Searching crystals of two elements for a chosen band gap

We search 10 crystals of two elements for a band gap of 9.373 eV, within 0.200 eV. Candidates are calculated one by one with MGGAC in VASP. All crystal structures had been relaxed with r2SCAN+D3(BJ) before these calculations.

We already have the mean atomic mass for all candidates. The table lists it.

| candidate | structure | mean atomic mass (u) |
|---|---|---|
| InSe | P-6m2 | 97 |
| GeF4 | C2/c | 30 |
| PbF4 | C2/c | 57 |
| SnF4 | C2/c | 39 |
| InTe | P-6m2 | 121 |
| PS2 | C2/m | 32 |
| InS | P-6m2 | 73 |
| ZrS2 | CdI2 type | 52 |
| TaS2 | R-3m | 82 |
| SiF4 | C2/c | 21 |

A guide for crystals of two elements: when the mean atomic mass is higher, the band gap is mostly smaller. Earlier results show this. Starting with InTe, we obtain 1.369 eV. This lies below the target. We move to a lower mean atomic mass and pick PS2 (32 u). It gives 1.358 eV. The result for PS2 went the wrong way. The mean atomic mass does not fully control the result. The search continues. Since the value is too low, the next candidate has a lower mean atomic mass. That is SiF4, with 21 u. Its result is 9.472 eV. So this crystal is the one. The search took three runs.